The question here is which of 10 crystals that contain lanthanum has a longitudinal speed of sound of 3.24 km/s, within 0.05 km/s, where the longitudinal speed of sound is calculated with PET-OMAD-S in UPET one candidate at a time. For each candidate, the mean nearest-neighbour distance is known from earlier work, and the table below summarises it.

\begin{tabular}{lrr}
\hline
candidate & structure & mean nearest-neighbour distance (Å) \\
\hline
CsLaSe2 & R-3m & 3.17 \\
LaYPt4Si4 & Cmmm & 2.57 \\
La2Al2Au6SiSn & C2/m & 2.74 \\
La2ZnSi & Amm2 & 2.86 \\
CsK2La3S6 & C2/m & 2.97 \\
LaTl3 & Cu3Au type & 3.40 \\
La2CdGe & Amm2 & 3.00 \\
LaSn3 & Cu3Au type & 3.35 \\
La2SeO2 & P-3m1 & 2.54 \\
LaNi2Si2 & I4/mmm & 2.47 \\
\hline
\end{tabular}

To pick candidates, we rely on what earlier results for crystals that contain lanthanum show: those with a larger mean nearest-neighbour distance mostly have a lower longitudinal speed of sound. The search begins with La2Al2Au6SiSn, at 3.58 km/s. Because the result is too high, we choose CsK2La3S6 next, whose mean nearest-neighbour distance of 2.97 Å is larger. Its value is 4.06 km/s. For CsK2La3S6 the result went away from the target despite its mean nearest-neighbour distance, a reminder that the rule of thumb is only rough. The search continues. Because the result is too high, we choose LaSn3 next, whose mean nearest-neighbour distance of 3.35 Å is larger. Its value is 3.23 km/s. With this result the search is complete, as this crystal is the one we set out to find.